The goal is to find, among 15 crystals of space group I-4m2, a crystal with a bulk modulus of 190.66 GPa. A deviation of 6.00 GPa is accepted. The bulk modulus of each candidate is computed separately with MACE-MPA-0 in MACE. For each candidate, the formation energy is already available from earlier calculations. These values are collected in the following table.

| candidate | formation energy (eV/atom) |
|---|---|
| In5SbAs4 | -0.21 |
| YTaSi2O8 | -3.11 |
| CeGd2O3 | -2.81 |
| BaNiCuP2 | -0.65 |
| ScNbSi2O8 | -2.99 |
| ScTaSi2O8 | -3.10 |
| LaNbGe2O8 | -2.37 |
| ErNiRuSi2 | -0.87 |
| Ga5AsP2N2 | -0.23 |
| LaTaGe2O8 | -2.46 |
| NbMnN | -0.49 |
| LaTaSi2O8 | -3.02 |
| Na2LaNdO4 | -2.81 |
| KFeNiAs2 | -0.35 |
| CaCoNiAs2 | -0.62 |

Within crystals of space group I-4m2, the formation energies and bulk moduli from earlier results mostly move in opposite directions. A higher formation energy thus points to a lower bulk modulus. This guides which candidate is tried next. The calculation for CeGd2O3 comes first. It yields 74.11 GPa. Too low, so we move to a lower formation energy. The candidate is YTaSi2O8, at -3.11 eV/atom. The calculation yields 194.33 GPa. This crystal fulfils the target of 190.66 GPa. The search is complete.